Tuning the strain normal to the plane of Ti4CrN3 (P6_3/mmc) by biaxial strain in the (0001) plane

Search for the biaxial strain in the (0001) plane that brings the strain normal to the plane of Ti4CrN3 (P6_3/mmc) to 0.38 %, within 0.04 %, using PBEsol calculations in Quantum ESPRESSO. Possible settings for the runs: -1, -0.5, +0.5 and +1 % only.

First run at −0.5 %: 0.21 %.

−1 % next, because the value is too low and a crystal that is stretched in a plane usually gets thinner across it. Result: 0.40 %.

This is close enough to 0.38 %, so the search ends here, after two runs.

Interpolated between runs: 0.38 % exactly at roughly −0.947 %.